The goal is a volume per atom of 28.8 Å³, within 0.5 Å³. There are 9 crystals that contain lead to choose from, and each is calculated with AM05 in VASP only when needed.

The following table gives the mean atomic mass, which is known in advance for all candidates:

```
candidate          mean atomic mass (u)
LiPd2Pb (Heusler)                106.75
MgPbS2 (R-3m)                     73.91
Ge7Pb (Pmm2)                      89.45
PbSe (rock salt)                 143.09
InPbS2 (P4/mmm)                   96.53
YMgAuPb (F-43m)                  129.35
SrPbP (P-6m2)                    108.60
ZrSnPb2O6 (Fm-3m)                 72.03
SnPb3Te4 (C2/m)                  156.34
```

For crystals that contain lead, the mean atomic mass and the volume per atom mostly rise together in earlier results, with a higher mean atomic mass going with a larger volume per atom. The choice below follows this. We start with YMgAuPb. Its volume per atom comes out as 22.7 Å³. Too low. A higher mean atomic mass is needed, so SnPb3Te4 (156.34 u) is next, giving 33.1 Å³. Drawing a straight line through the last two results gives a mean atomic mass of about 145.18 u. The closest remaining candidate is PbSe, at 143.09 u, which gives 28.8 Å³. The search among the candidates therefore ends with this crystal, whose result lies within the tolerance.